Which of 11 crystals of three elements has a band gap of 2.288 eV, within 0.100 eV? To answer this, we calculate the band gap with PBE0 in PySCF 2.15.1, one candidate at a time. The crystal structures were relaxed beforehand with PBEsol, a different method from the one used for these values.

The following table lists the candidates together with their mean atomic mass, which is already known.

| candidate | structure | mean atomic mass (u) |
|---|---|---|
| Al4Sb3As | P-4m2 | 69 |
| Al3AsP2 | P3m1 | 36 |
| CsRb3H4 | Pm-3m | 49 |
| TaGaC2 | P6_3mc | 69 |
| Ga3AsP2 | P3m1 | 58 |
| Ca2PI | P3m1 | 60 |
| SrHF | half-Heusler | 36 |
| HfTiO4 | Cmmm | 48 |
| Ga2AsP | P3m1 | 61 |
| ScBN2 | P3m1 | 21 |
| In3AsP2 | P3m1 | 80 |

Since earlier results for crystals of three elements show that a higher mean atomic mass mostly goes with a smaller band gap, we can use the mean atomic mass to guide the choice. The search starts with In3AsP2, which gives 1.553 eV. As the value falls short of the target, a crystal with a lower mean atomic mass is chosen next. This is Al4Sb3As, at 69 u, and the result is 2.188 eV. Since the result lies within the tolerance of the target, this is the crystal we were searching for.